### Search over biaxial strain in the (001) plane for a chosen in-plane stress of NaInO (P4/mmm)

Using PBE+rVV10L in VASP, I searched for the biaxial strain in the (001) plane at which NaInO (P4/mmm) has an in-plane stress of 0.93 GPa, to within 0.20 GPa. The available runs cover -2.4, -1.2, +1.2 and +2.4 % and nothing in between.

My first calculation is at -1.2 %. It gives -1.21 GPa.

With the value too low, I used what is known from physics: more stretching needs more tensile stress. That pointed me to +2.4 %, and the run gave 1.81 GPa.

A straight line through the last two runs reaches the target at about +1.4 %. The nearest setting available is +1.2 %, which gives 1.01 GPa.

That is within the tolerance, so I ended the search here after three runs.